# Tuning the lattice parameter c of NaLiBrCl (R3m) through the pressure

The aim here is to find the pressure at which NaLiBrCl (R3m) has a lattice parameter c of 19.2890 Å, to within 0.0100 Å, using optB88-vdW in CP2K. Runs are only possible at the following settings: 0, 0.5, 1 and 1.5 GPa.

We start at 0 GPa, which gives 19.3921 Å. So far the value is too high. Since pressure usually shortens the lattice parameters, the next run moves to the side that this points to, with 0.5 GPa, and gives 19.2824 Å.

This is close enough to the target of 19.2890 Å, within the tolerance, and the search ends after two runs. If we interpolate between the runs, the point where the result equals 19.2890 Å lies near 0.470 GPa.